### Target uniaxial stress for Co4Si3Ge (R3) and the strain along [1-100] under uniaxial stress that gets there

The question is at what strain along [1-100] under uniaxial stress the uniaxial stress of Co4Si3Ge (R3) reaches 2.740 GPa, to within 0.500 GPa. It is answered by calculations with PBE in GPAW. Worth bearing in mind that runs are limited to -2, -1, +1 and +2 %.

The first run, at -1 %, gives -2.787 GPa.

Because more stretching needs more tensile stress, and the current value is too low, +1 % is the setting to try next. It gives 2.585 GPa.

Inside the tolerance, so no further runs are needed. Two runs in all.